## Determination of the strain along [100] under uniaxial stress required for a given minimum direct gap of AlH3 (Pnnm)

The target is a minimum direct gap of 4.443 eV for AlH3 (Pnnm), with a tolerance of 0.005 eV. The strain along [100] under uniaxial stress is varied between runs, each calculated with HSE06@PBE in GPAW. The geometries on which these values rest were obtained by relaxation with PBEsol. At settings other than -1, 0, +1 and +2 %, no runs could be done.

A first run is made at 0 %. It gives 4.452 eV.

This value is too high. Since a single run does not indicate in which direction to proceed, a second run is made at +2 %. It gives 4.388 eV.

The runs at 0 % and +2 % lie on either side of the target, and +1 % is chosen between them. The calculation gives 4.440 eV.

The result therefore agrees with the target of 4.443 eV within the tolerance, and no further run is needed.